**Which of the films with (11-20) faces has the electron affinity I need**

The question is which of 15 films with (11-20) faces has an electron affinity of 4.088 eV, within 0.100 eV. I calculated candidates one at a time using HSE06@PBE in GPAW 26.7.0. Structure relaxation was done earlier with PBEsol, and I kept those structures here. I collected the band gap of the candidates from earlier calculations in this table:

| candidate | crystal structure | film | band gap (eV) |
|---|---|---|---|
| Si5Ge(11-20) | P3m1 | 5.8 Å, H-capped | 2.15 |
| Al3AsP2(11-20) | P3m1 | 5.9 Å | 1.02 |
| LiNbO3(11-20) | R-3 | 7.8 Å | 5.70 |
| MgCdTe2(11-20) | P3m1 | 6.9 Å | 2.92 |
| AlGaO3(11-20) | R-3 | 9.8 Å | 4.08 |
| ZnS(11-20) | wurtzite | 9.5 Å | 3.85 |
| Ag2BrCl(11-20) | R-3m | 7.9 Å | 2.40 |
| GaAlAs2(11-20) | R3m | 10.0 Å | 1.35 |
| BaCa2S3(11-20) | P-3m1 | 6.2 Å | 2.53 |
| Al2SbP(11-20) | P3m1 | 8.2 Å | 1.83 |
| Al2AsP(11-20) | P3m1 | 3.9 Å | 2.85 |
| ZnCdTeSe(11-20) | P3m1 | 4.3 Å | 3.22 |
| Cs2BrCl(11-20) | R-3m | 7.5 Å | 4.86 |
| MgCdS2(11-20) | – | 8 Å, S at the surface | 3.40 |
| Al2GaAs2P(11-20) | P3m1 | 5.9 Å | 0.96 |

I chose the next candidate using a trend from earlier results for films with (11-20) faces: where the band gap is larger, the electron affinity is mostly smaller.

For Al2SbP(11-20), the first one I calculated, the electron affinity is 3.585 eV. Below the target, so I went to a smaller band gap. Al3AsP2(11-20) (1.02 eV) gives 4.922 eV. Drawing a straight line through the last two results points to a band gap near 1.53 eV. I ran GaAlAs2(11-20), with 1.35 eV, and got 4.141 eV. This crystal is the match, and the search is finished after three runs.